Question: which of these 8 crystals that contain zinc reaches a minimum direct gap of 2.7 eV, within 0.1 eV? I answer it by calculating candidates one by one with DSH in VASP 6.6.1. The structures used here had already been relaxed with r2SCAN.

The mean atomic mass of each candidate is already known and listed below.

```
candidate           mean atomic mass (u)
ZnSiN2 (R-3m)                       30.4
ZnGeN2 (R-3m)                       41.5
ZnTe (zinc blende)                  96.5
Zn2AlAgTe4 (I-42m)                  97.0
MgZnS2 (R3m)                        38.5
MgZnTe2 (R3m)                       86.2
ZnS (P6_3mc)                        48.7
MgZnSe2 (R3m)                       61.9
```

Among crystals that contain zinc, a higher mean atomic mass has mostly gone with a smaller minimum direct gap in earlier results, and this guides my choice. The first candidate is Zn2AlAgTe4. Its minimum direct gap is 2.3 eV. Since that falls short, I pick MgZnTe2, with the lower mean atomic mass of 86.2 u. Its result is 2.7 eV. The result is within the tolerance, so this is the crystal I wanted.